At what biaxial strain in the (001) plane does the effective hole mass of GeSnO3 (C2/m) reach 0.44 mₑ, to within 0.01 mₑ? This is answered with a series of r2SCAN+D3(BJ) calculations in VASP. The workflow supports runs at the following settings only: -1.5, -0.75, 0, +0.75 and +1.5 %.

We start at +1.5 %, which gives 0.48 mₑ. The first run used a setting at the end of the available range, and its result was too high. Only settings on one side therefore remain, and the next to try is +0.75 %, which gives 0.44 mₑ. As this falls within the tolerance, the search is complete after two runs.